Objective: identify which of 9 crystals that contain phosphorus has a Debye temperature of 660.38 K, within 10.00 K. The Debye temperature is calculated for one candidate at a time with PBEsol in the unnamed plane-wave code. For each candidate, the mean nearest-neighbour distance from earlier calculations is as follows.

```
candidate          mean nearest-neighbour distance (Å)
Ga6Sb3As2P (P3m1)                                 2.50
In6Sb5P (Pmm2)                                    2.73
AlP (zinc blende)                                 2.37
AlGa3In2P6 (P3m1)                                 2.38
Ga4Cu2P2SeS3 (C2)                                 2.31
LiBiPCl (Pmn2_1)                                  2.55
BaNa3Sr2P3 (Amm2)                                 3.00
B3SbAsP (Cm)                                      2.02
Al5AsP4 (I-4)                                     2.38
```

Selection rule, valid for crystals that contain phosphorus: a larger mean nearest-neighbour distance mostly indicates a lower Debye temperature, according to earlier results.

The first candidate is In6Sb5P. Its Debye temperature is 203.51 K. To raise the result, B3SbAsP is chosen, whose mean nearest-neighbour distance is smaller (2.02 Å). Its value is 656.20 K. The value lies within the tolerance around the target of 660.38 K, so this crystal is the one sought.